Calculations with r2SCAN in GPAW were run one candidate at a time to find which of 9 point defects in crystals that contain nitrogen had a substitution energy of 2.61 eV, within 0.30 eV.

The distance to the site's neighbours of each candidate was already known from earlier calculations and is listed below.

| candidate | crystal structure | defect | mean distance to neighbours (Å) |
|---|---|---|---|
| BN | wurtzite | S-doped, cell of 36 atoms | 1.7948 |
| MgSnN2 | R3m | S-doped, cell of 28 atoms | 2.4176 |
| B2PN | R3m | Ge-doped, cell of 52 atoms | 1.8502 |
| Ge2SiN4 | I-42d | Sb-doped, cell of 28 atoms | 2.0669 |
| In4PN3 | P-43m | Ge-doped, cell of 32 atoms | 2.4779 |
| Si3N4 | I-43d | C-doped, cell of 28 atoms | 1.8250 |
| Si3Ge3N8 | R3 | C-doped, cell of 28 atoms | 1.8706 |
| AlIn5N6 | P3m1 | As-doped, cell of 36 atoms | 2.4963 |
| HfGe5N8 | I-4 | Al-doped, cell of 28 atoms | 1.9129 |

Previous results for point defects in crystals that contain nitrogen pointed to a lower substitution energy in those with a larger distance to the site's neighbours, and this served as the guide for the search.

1. First, C-doped Si3N4 was calculated, giving a substitution energy of 3.08 eV.
2. The result was above the target, and we moved to a larger distance to the site's neighbours with C-doped Si3Ge3N8 (1.8706 Å), which gave 2.68 eV.

With this result close enough to 2.61 eV, the search among the crystals was complete.